# The density of states near the Fermi level of crystals with the zinc-blende structure: a targeted search

Among 10 crystals with the zinc-blende structure, a crystal is sought whose density of states near the Fermi level equals 1.31 states/eV per atom to within 0.05 states/eV per atom. Candidates are calculated one after the other with PBE in Quantum ESPRESSO. The mean atomic mass of each candidate is already known and is listed below.

| candidate | mean atomic mass (u) |
|---|---|
| WP | 107.41 |
| SiPb | 117.64 |
| TiS | 39.96 |
| AsTe | 101.26 |
| NiSi | 43.39 |
| GaBi | 139.35 |
| BiSb | 165.37 |
| NbN | 53.46 |
| PdSe | 92.70 |
| TlBi | 206.68 |

The choice is guided by earlier results for crystals with the zinc-blende structure, in which those with a higher mean atomic mass mostly have a lower density of states near the Fermi level.

The first candidate is NbN, whose density of states near the Fermi level comes out as 0.71 states/eV per atom.

As the value falls short of the target, the next candidate is chosen with a lower mean atomic mass. This is TiS (39.96 u), which yields 1.34 states/eV per atom.

This crystal is the one looked for, and no further candidates need to be examined.